On the pressure needed for a given density in BaCaHf2O6 (I-42m)

For BaCaHf2O6 (I-42m), the aim is a density of 7.55 g/cm³, within 0.01 g/cm³, and the pressure needed for it is sought through calculations with PW91 in SIESTA. Runs could be performed at 0, 1.5, 3 and 4.5 GPa and at no other settings.

At 0 GPa, the first run yields 7.48 g/cm³.

Here the value was too low, and pressure raises the density. The next setting chosen on that basis was 1.5 GPa, giving 7.55 g/cm³. The result falls within the tolerance, which concluded the search.